This section determines the pressure for which Al2Cu9Ru (P-3m1) attains a density of 8.749 g/cm³, to within 0.020 g/cm³, using r2SCAN calculations in VASP 6.6.1. The calculations are possible at the settings 0, 2.5, 5, 7.5 and 10 GPa and at no others.

The initial run is made at 0 GPa and gives 8.305 g/cm³. So far the value is too low. Since pressure raises the density, the next setting should lie on the side that corrects this, and 2.5 GPa was chosen. It gave 8.427 g/cm³. By a linear estimate from the two most recent runs, the target lies at about 9.1 GPa. The calculation at the nearest available setting, 10 GPa, gives 8.761 g/cm³. The value now agrees with the target of 8.749 g/cm³ within the tolerance, and the search is complete after three runs.